Among 10 films that contain arsenic, I looked for one with an ionisation energy of 4.918 eV, within 0.020 eV. I calculated the ionisation energy with PBE in CP2K, one candidate at a time.

From earlier calculations I already have the band gap of every candidate. They are listed here:

| candidate | crystal structure | film | band gap (eV) |
|---|---|---|---|
| AlInAs2(11-20) | R3m | 4.2 Å | 1.76 |
| Ga2AsP(11-20) | R3m | 4.0 Å | 1.77 |
| AlGaInAs3(11-20) | P3m1 | 4.2 Å | 1.69 |
| Ga5As4P(11-20) | R3m | 4.0 Å | 1.63 |
| Al5As4P(11-20) | R3m | 8.0 Å | 1.24 |
| Al3AsP2(010) | Imm2 | 11.8 Å | 1.09 |
| Ga5InAs6(010) | Cm | 6.2 Å | 0.36 |
| Ga2SbAs(11-20) | R3m | 8.3 Å | 0.77 |
| BAs(110) | zinc blende | 8.5 Å | 0.58 |
| AlBAs2(110) | C2/m | 3.5 Å | 0.29 |

Among films that contain arsenic, the earlier calculations mostly pair a larger band gap with a higher ionisation energy. I applied this rule only to films that contain arsenic when choosing the next candidate. First I calculated BAs(110) and got 5.237 eV. Since the result was too high, the next candidate needed a smaller band gap. I chose AlBAs2(110), with 0.29 eV, and got 4.921 eV. This crystal is the one I was looking for, so the search ends here.